# Looking through crystals of space group R-3m for a given volume per atom

This entry searches 14 crystals of space group R-3m for one with a volume per atom of 10.410 Å³, allowing 0.700 Å³. I calculate candidates in turn with r2SCAN, using the unnamed plane-wave code. The following table gives the known mean atomic mass for every candidate.

```
candidate  mean atomic mass (u)
KInSe2                    77.97
VSnO2                     50.41
MgZn3Se4                  67.04
MgSn2As2                  82.31
Ti2Nb3N5                  44.45
Cd2SbCl                   95.51
CuAuO2                    73.13
V5CN4                     32.27
Ag5Pt3                   140.57
V2CN                      31.98
In2CN                     63.91
LaY4As5                   86.91
Hf4NbN5                   87.69
Ti3Co4Cu                  55.36
```

The choice is guided by earlier results for crystals of space group R-3m. In these, crystals with a higher mean atomic mass mostly also have a larger volume per atom.

1. The calculation for Ti3Co4Cu, the first candidate, gives 12.156 Å³.
2. Above target. The next choice is Ti2Nb3N5, with a lower mean atomic mass of 44.45 u, giving 10.230 Å³.

This is the crystal that was looked for, so the search ends here.